Finding the biaxial strain in the (001) plane at which GaIn4Sb5 (Cm) reaches a target mean nearest-neighbour distance

Target: a mean nearest-neighbour distance of 2.813 Å (tolerance 0.002 Å) for GaIn4Sb5 (Cm), to be reached by adjusting the biaxial strain in the (001) plane. Method SevenNet-l3i5, code SevenNet. Runs are possible at -2.4, -1.2, 0, +1.2 and +2.4 % only.

At 0 %, the result is 2.802 Å. Stretching a crystal usually moves its atoms apart. With the value too low, +2.4 % is the next setting, and it yields 2.822 Å.

The last two results, joined by a straight line, reach the target at about +1.3 %. At +1.2 %, the nearest available setting, the result is 2.813 Å. This is within the tolerance, and the search ends after three runs.